Among 13 films that contain scandium, one with a minimum direct gap of 1.742 eV, within 0.100 eV, was sought. The minimum direct gap was calculated for one candidate at a time with Quantum ESPRESSO 7.5 at the PBEsol level. Values of mean nearest-neighbour distance from earlier calculations are collected below for all candidates.

| candidate | crystal structure | film | mean nearest-neighbour distance (Å) |
|---|---|---|---|
| Sc2GaN3(001) | I4/mmm | 13.2 Å | 2.117 |
| MgScGaO4(11-20) | R3m | 6.6 Å | 1.924 |
| Sc2AlN3(100) | Cmc2_1 | 16.0 Å | 1.965 |
| Sc3AlInN5(010) | Imm2 | 4.5 Å | 2.127 |
| Sc3AlN4(010) | P2_1/m | 7.7 Å | 2.041 |
| Sc4GaN5(110) | C2/m | 8.9 Å | 2.043 |
| ScGaHgO4(11-20) | R3m | 5.0 Å | 1.875 |
| LaYSc2O6(010) | Cm | 3.5 Å | 2.014 |
| ScAuO2(10-10) | P6_3/mmc | 11.2 Å | 2.027 |
| Sc2Al5In3N10(11-20) | – | 8 Å, Sc at the surface | 1.918 |
| ScAlN2(10-10) | R-3m | 3.5 Å | 1.945 |
| Sc2InN3(100) | C2/m | 9.6 Å | 2.168 |
| ScAlGaN3(110) | I4mm | 4.3 Å | 2.031 |

The selection is guided by earlier results for films that contain scandium, in which a larger mean nearest-neighbour distance mostly went with a smaller minimum direct gap.

For Sc4GaN5(110), calculated first, the result was 0.940 eV. A result below the target was obtained, so Sc2AlN3(100) was selected, having a smaller mean nearest-neighbour distance of 1.965 Å. The calculation gave 0.927 eV. For Sc2AlN3(100), the deviation from the target increased, in contradiction to the rule of thumb. Factors other than the mean nearest-neighbour distance must contribute, and further candidates were considered. Since the last result was too low, a candidate with a smaller mean nearest-neighbour distance was taken. For ScGaHgO4(11-20) (1.875 Å), 2.564 eV was obtained. A linear estimate from the last two results placed the target at a mean nearest-neighbour distance of about 1.920 Å. The nearest candidate left was Sc2Al5In3N10(11-20) (1.918 Å), which gave 1.694 eV. The target of 1.742 eV is thus met within the tolerance, and the search is concluded after four runs.